## Search among crystals of space group I4/mmm for a crystal with a prescribed degree of spin polarisation near the Fermi level

Calculations with GPAW 26.7.0 at the r2SCAN level were carried out candidate by candidate to find which of 8 crystals of space group I4/mmm has a degree of spin polarisation near the Fermi level of 84 % within 3 %. The following table collects the volumes per atom of the candidates, which are known from earlier calculations.

```json
[
  {"candidate": "FeCo2Pd", "volume per atom (Å³)": 12.4},
  {"candidate": "TiMn2Ga5", "volume per atom (Å³)": 14.6},
  {"candidate": "CuF", "volume per atom (Å³)": 11.7},
  {"candidate": "VRh2Sn", "volume per atom (Å³)": 15.4},
  {"candidate": "MnSi2", "volume per atom (Å³)": 11.6},
  {"candidate": "BaCo2As2", "volume per atom (Å³)": 19.8},
  {"candidate": "K2CoF4", "volume per atom (Å³)": 15.2},
  {"candidate": "SrCo2As2", "volume per atom (Å³)": 18.2}
]
```

Among crystals of space group I4/mmm, a larger volume per atom has mostly gone with a lower degree of spin polarisation near the Fermi level in earlier results, and the choice of candidates is guided by this. For the first candidate, SrCo2As2, the calculation gives 21 %. The value lies below the target, and the next candidate, CuF, has a smaller volume per atom of 11.7 Å³. It yields 61 %. With the result below the target, we turned to MnSi2, whose volume per atom of 11.6 Å³ is smaller, and found 84 %. MnSi2 reaches 84 % and thus meets the target, after a total of three runs.